Determination of the pressure at which YScAlN3 (Imm2) attains a prescribed density

The task is to find the pressure at which the density of YScAlN3 (Imm2) reaches 5.107 g/cm³, within 0.010 g/cm³. This is answered by calculations with MACE-MPA-0+D3(BJ) in MACE. The settings for which runs can be made are limited to 0, 4, 8 and 12 GPa. Values between or beyond these cannot be calculated.

The first run, at 0 GPa, gives 4.917 g/cm³. The current value is too low. It is known that pressure raises the density, so the search continues with 4 GPa, which yields 5.014 g/cm³. The straight line through the two most recent results meets the target at roughly 7.8 GPa. At 8 GPa, the nearest setting available, the result is 5.104 g/cm³. The target is thus met within the tolerance, and the search concludes after three runs.